The question was at which biaxial strain in the (0001) plane the in-plane stress of Li2HfMoO6 (R3) reached 4.9 GPa, within 0.5 GPa. We answered it with PBEsol calculations in Quantum ESPRESSO. We could run the calculations at -1.6, -0.8, +0.8 and +1.6 % and at no other settings.

We started at +0.8 %. The result was 2.4 GPa. More stretching needs more tensile stress. The value so far was too low, so this fixed the side to search. We ran +1.6 % and obtained 4.6 GPa. The target was 4.9 GPa, and this result fell within the tolerance. The search ended.